We look for the strain along [110] under uniaxial stress that brings the volume per atom of SiO2 (rutile) to 8.14 Å³ (tolerance 0.01 Å³), using PBE in GPAW. Runs are possible only at -1.2, 0, +1.2 and +2.4 %.

Starting at +1.2 %, the calculation returns 8.22 Å³. The value so far is too high. Since stretching a crystal usually gives it more volume, the next run uses -1.2 %. It gives 8.06 Å³. A straight line through the last two results puts the target at roughly 0.0 %. At 0 %, the nearest setting available, the value is 8.14 Å³. With this result inside the tolerance, the search ends. It takes three runs in all.